# A numerical search through crystals that contain europium for a wanted volume per atom

The question is which of 13 crystals that contain europium has a volume per atom of 24.53 Å³, within 0.50 Å³. I calculate the volume per atom for one candidate at a time with PBE in the unnamed code. The candidates and their known mean atomic masses:

<table>
<tr><th>candidate</th><th>structure</th><th>mean atomic mass (u)</th></tr>
<tr><td>Eu2MnCrSb4</td><td>Imm2</td><td>112</td></tr>
<tr><td>EuGd2O3</td><td>Imm2</td><td>86</td></tr>
<tr><td>KEuAl2Au2</td><td>Cm</td><td>106</td></tr>
<tr><td>EuGdO2</td><td>R3m</td><td>85</td></tr>
<tr><td>SrEuSe2</td><td>P4/mmm</td><td>99</td></tr>
<tr><td>EuOs4Sb12</td><td>Im-3</td><td>140</td></tr>
<tr><td>SrEuO2</td><td>Pm</td><td>68</td></tr>
<tr><td>Eu2MnCrAs4</td><td>Imm2</td><td>89</td></tr>
<tr><td>BaEuO2</td><td>P4/mmm</td><td>80</td></tr>
<tr><td>Eu3BiP</td><td>P-6m2</td><td>139</td></tr>
<tr><td>SrEu3O4</td><td>Pm-3m</td><td>76</td></tr>
<tr><td>Sr3EuSi8</td><td>R32</td><td>53</td></tr>
<tr><td>Ba3EuO4</td><td>Pm-3m</td><td>78</td></tr>
</table>

Among crystals that contain europium, a higher mean atomic mass has mostly gone with a larger volume per atom in earlier results. I let this guide my choice.

I begin with EuGd2O3 and obtain a volume per atom of 19.86 Å³. The value is below the target. I move to KEuAl2Au2, whose mean atomic mass is higher (106 u), and obtain 24.31 Å³. This crystal is the one I was looking for, so the search ends here.